Among 9 crystals that contain tin, we look for one with a mean nearest-neighbour distance of 1.879 Å, within 0.040 Å. Each candidate is calculated in turn with PET-OMat-S in UPET 0.3.1.

Below, the mean atomic mass is listed for each candidate. These values are already known.

| candidate | structure | mean atomic mass (u) |
|---|---|---|
| AuPd2Sn2 | P3m1 | 129.4 |
| Sn2SeS | Pmm2 | 87.1 |
| CdGe2SnN4 | Cm | 54.1 |
| Ni2AuSn | Heusler | 108.3 |
| GeSnO4 | I4_1/a | 42.6 |
| Fe5NiGeSn | Amm2 | 66.2 |
| Au3Pd3Sn2 | Amm2 | 143.4 |
| SiGeSn2O8 | Cmm2 | 38.8 |
| Si2SnC3 | P3m1 | 35.2 |

Previous work on crystals that contain tin shows that their mean atomic masses and mean nearest-neighbour distances mostly increase together, which guides the selection.

First comes CdGe2SnN4, whose mean nearest-neighbour distance is 1.950 Å. The last value is too high. A lower mean atomic mass points to GeSnO4, at 42.6 u, which gives 1.853 Å. Its value matches the target of 1.879 Å within the tolerance, so this is the crystal the search looked for.